For MgTe (wurtzite), I searched for the share of Mg replaced by Zn that gives a volume per atom of 32.39 Å³ within 0.30 Å³, using PET-MAD-S 1.6 in UPET. There are no runs outside 0, 25, 62.5, 75 and 100 %, so intermediate settings cannot be checked.

At 0 % the result is 33.82 Å³. Too high at the extreme setting means the remaining settings are all on one side. The next run uses 62.5 % and returns 30.40 Å³.

Fitting a line through the last two results puts the target near 26 %. I ran the nearest setting, 25 %: 32.42 Å³. The target was 32.39 Å³, and this result is within the tolerance, which ends the search.